This search looks for the biaxial strain in the (001) plane that gives HfTi3Si4 (Pm) a mean nearest-neighbour distance of 2.4881 Å. The tolerance is 0.0010 Å. Each run uses PBEsol in VASP. Settings are fixed in advance. They are -1, -0.5, 0, +0.5 and +1 %, and runs are possible at these only.

First run: at 0 %, the value is 2.4924 Å.

So far the result is too high. Since stretching a crystal usually moves its atoms apart, the search moves to -0.5 %. That run gives 2.4850 Å.

No available setting reaches 2.4881 Å within the tolerance. The target lies between the results of -0.5 % and 0 %, which are neighbours. Of these, -0.5 % is closer, at 2.4850 Å. The line joining the two results meets the target at about -0.29 %.